At which biaxial strain in the (0001) plane does the density of Ge3Sn (P-3m1) reach 5.357 g/cm³, within 0.010 g/cm³? Calculations with GFN1-xTB in tblite 0.8.0 are used to find out. The accessible settings are limited to -1.6, -0.8, 0, +0.8 and +1.6 %.

The first run, at 0 %, gives 5.307 g/cm³. The current result is too low, and stretching a crystal usually lowers its density. This points to −1.6 % as the next setting. The run there gives 5.410 g/cm³. A linear estimate from the last two results puts the target near −0.78 %. The closest setting available, −0.8 %, gives 5.357 g/cm³. The search ends here, after three runs. The result is within the tolerance.

The runs described above are listed below in the order in which they were made.

| strain (%) | density (g/cm³) |
|---|---|
| 0 | 5.307 |
| −1.6 | 5.410 |
| −0.8 | 5.357 |